## Candidate crystals that contain sulfur for a prescribed maximum instantaneous d-shell moment

We seek a crystal with a maximum instantaneous d-shell moment of 3.84 μB, within 0.06 μB, among 11 crystals that contain sulfur. Each candidate is calculated in turn with PBEsol+DMFT, using w2dynamics. All calculations start from structures that had been relaxed with r2SCAN. DMFT describes the paramagnet at 600 K.

The table below lists the maximum lasting d-shell moment for each candidate. These values come from earlier calculations.

```
candidate         structure  max. lasting moment of a d shell (μB)
Sr2CuSO2               Immm                                   0.02
Ti3NiS6                 R-3                                   0.31
V2S5                   C2/c                                   1.96
TiPbS3     cubic perovskite                                   0.03
FeS               rock salt                                   3.77
SrPdS2O                Cmcm                                   0.16
TiS2                 Pca2_1                                   0.00
BaPdS2O                Cmcm                                   0.13
MoS2                 rutile                                   0.24
TiS2               P4_2/mnm                                   0.04
V5S4                   I4/m                                   0.25
```

The choice among candidates rests on a trend seen earlier for crystals that contain sulfur. There, a larger maximum instantaneous d-shell moment mostly accompanies a larger maximum lasting d-shell moment. SrPdS2O is calculated first. The result is 0.96 μB. The value falls short of the target, so the search moves to a larger maximum lasting d-shell moment. The next candidate, FeS, has 3.77 μB. It yields 3.81 μB. This is the crystal that was looked for. No further candidate needs to be examined.